Calculations with PBE+U in VASP, one candidate at a time, are to find which of 11 crystals that contain dysprosium has a formation energy of −2.55 eV/atom within 0.10 eV/atom.

For all candidates, the mean atomic mass is known in advance:

<table>
<tr><th>candidate</th><th>structure</th><th>mean atomic mass (u)</th></tr>
<tr><td>EuDy3Pd4Ge4</td><td>Pmmn</td><td>113</td></tr>
<tr><td>Dy2V2O7</td><td>Fd-3m</td><td>49</td></tr>
<tr><td>DyCrAgO4</td><td>P4/nmm</td><td>55</td></tr>
<tr><td>DyCo3B4O12</td><td>R32</td><td>29</td></tr>
<tr><td>DyVO4</td><td>I4_1/amd</td><td>46</td></tr>
<tr><td>DyVTlO4</td><td>P4/nmm</td><td>69</td></tr>
<tr><td>BaDyFe4O7</td><td>P2_1</td><td>49</td></tr>
<tr><td>Eu4DyInTl2</td><td>I4/mcm</td><td>162</td></tr>
<tr><td>DyYFe2O6</td><td>Pmc2_1</td><td>46</td></tr>
<tr><td>SrDyMn4O7</td><td>C2</td><td>45</td></tr>
<tr><td>Gd2Dy2Ni13B4</td><td>Cmmm</td><td>69</td></tr>
</table>

Among crystals that contain dysprosium, a higher mean atomic mass has mostly come with a higher formation energy in earlier results, which guides the selection.

The search starts with EuDy3Pd4Ge4, which gives −0.93 eV/atom. Since the result lies above the target, the next candidate should have a lower mean atomic mass. The choice is Dy2V2O7 (49 u), giving −3.25 eV/atom. The result is too low, which points to a higher mean atomic mass. The next candidate is therefore DyVTlO4, with a mean atomic mass of 69 u, and it gives −2.52 eV/atom. The search ends with DyVTlO4, whose value of −2.52 eV/atom meets the target, after three runs.